Using PBE in GPAW 26.7.0, runs at several settings of the biaxial strain in the (0001) plane are made until the density of ZnIr2Si2 (P-3m1) lies within 0.004 g/cm³ of 11.078 g/cm³. Calculations are available only at 0, +0.5, +1 and +1.5 %.

The first run, at 0 %, gives 11.066 g/cm³. The first run sat at the limit of the available settings and fell short of the target. The next run, with +1 %, gives 11.150 g/cm³.

With the target bracketed by the runs at 0 % and +1 %, the next setting is +0.5 %, which gives 11.079 g/cm³. With this result inside the tolerance, the search is complete after three runs.